**A target maximum zone-centre phonon frequency without LO shift among crystals that contain nickel**

We screen 10 crystals that contain nickel for a maximum zone-centre phonon frequency without LO shift of 275.75 cm⁻¹, with a tolerance of 9.00 cm⁻¹. Each calculation uses PET-OMat-S in UPET and treats a single candidate.

We list the candidates together with their known mean atomic masses.

| candidate | structure | mean atomic mass (u) |
|---|---|---|
| AlFeCoNi | P4mm | 50.11 |
| Ni3PtRu4 | P4/mmm | 96.93 |
| CoNi2Mo2Si4 | P3m1 | 53.40 |
| ZnCd2NiF8 | Immm | 41.74 |
| FeNi2Pt2 | Imm2 | 112.68 |
| Ni4AgPdSn2 | R3m | 85.81 |
| CoNi2Pt | R3m | 92.85 |
| Ni3PdRu4Si4 | Pm | 66.59 |
| TiZnNiO4 | Imma | 33.71 |
| Fe7CoNi5Pt | P4mm | 67.03 |

Among crystals that contain nickel, those with a higher mean atomic mass mostly have a lower maximum zone-centre phonon frequency without LO shift, according to earlier results. The search uses this trend.

The first candidate is CoNi2Mo2Si4. Its maximum zone-centre phonon frequency without LO shift comes out as 369.96 cm⁻¹. Since the value is above the target, we try Fe7CoNi5Pt, with a higher mean atomic mass of 67.03 u. This gives 278.72 cm⁻¹. The target, 275.75 cm⁻¹, is thus met by this crystal. In total the search took two runs.